To find the thickness of a film with (10-10) faces that brings the density of states near the Fermi level of W2Mo (CdI2 type) to 0.657 states/eV per atom, within a tolerance of 0.020 states/eV per atom, a sequence of PBEsol calculations was run with GPAW. Because runs can be performed only at 3.9, 7.7, 11.6 and 15.4 Å, the discussion that follows is confined to these settings.

Starting at 7.7 Å, one obtains 0.891 states/eV per atom. This value is too high, and since a single run cannot show which direction to take, a second run is made at 15.4 Å, giving 0.598 states/eV per atom. The values at 7.7 Å and 15.4 Å fall on either side of the target, which leads to a calculation at 11.6 Å between them, with the result 0.669 states/eV per atom. As this result falls within the tolerance around the target of 0.657 states/eV per atom, the search stopped at this point.